Calculations with Stillinger-Weber in LAMMPS 22 Jul 2025 serve to find the pressure that brings the volume per atom of Hg2TeSe (R3m) to 28.91 Å³, to within 0.20 Å³. Calculations are available only at 0, 1.5, 3 and 6 GPa, so the answer must be chosen from these settings.

Starting at 0 GPa gives 30.84 Å³. It is known that pressure lowers the volume per atom. The present value is too high, so the search moves to 3 GPa and obtains 29.04 Å³. The target of 28.91 Å³ is thereby reached within the tolerance, after two runs in total.